We ask which of 13 crystals with the Heusler structure has a lattice parameter a of 6.2090 Å, within 0.0500 Å, and calculate the lattice parameter a one candidate at a time with SevenNet-l3i5 in SevenNet.

Each candidate comes with a known mean atomic mass, listed below.

| candidate | mean atomic mass (u) |
|---|---|
| Li2InSn | 61.85 |
| LuInAu2 | 170.93 |
| TiAgRu2 | 89.47 |
| VCo2Si | 49.22 |
| NiCu2Sb | 76.89 |
| Ta2IrW | 184.49 |
| LiMg2Ag | 40.86 |
| FeRu2Pb | 116.30 |
| LaInAu2 | 161.92 |
| MnNi2Si | 50.10 |
| VNi2Sn | 71.76 |
| VNi2Si | 49.10 |
| MnCo2Ge | 61.36 |

The choice follows a trend in earlier results for crystals with the Heusler structure: a higher mean atomic mass usually comes with a larger lattice parameter a. The search starts with VNi2Si and yields 5.7019 Å. Too low. The next candidate, TiAgRu2, has a higher mean atomic mass (89.47 u) and yields 6.2678 Å. A linear estimate from the last two results suggests a mean atomic mass of about 85.28 u. Among those left, NiCu2Sb is nearest, at 76.89 u. Its result is 6.1115 Å. After three runs, the search ends without a match. The results so far and the search rule place the mean atomic mass of the wanted crystal between 76.89 u and 89.47 u, yet none of the untried candidates falls in that range. The closest result belongs to TiAgRu2, at 6.2678 Å.